For BP (wurtzite) we seek the thickness of a film with (10-10) faces that brings its band gap to 0.47 eV, allowing a tolerance of 0.01 eV. The calculations are run with PBE in Quantum ESPRESSO 7.5. Runs are available at 8.3, 11.1, 13.9 and 16.6 Å only, so the answer must be sought among these settings.

The opening run is made at 13.9 Å, and it returns 0.51 eV. The value is above the target. One run alone does not show the direction to move in, so we try 11.1 Å next and obtain 0.58 eV. The last step went the wrong way, so the next run is on the other side, at 16.6 Å. It gives 0.47 eV. This lies within the tolerance, so we are finished after three runs.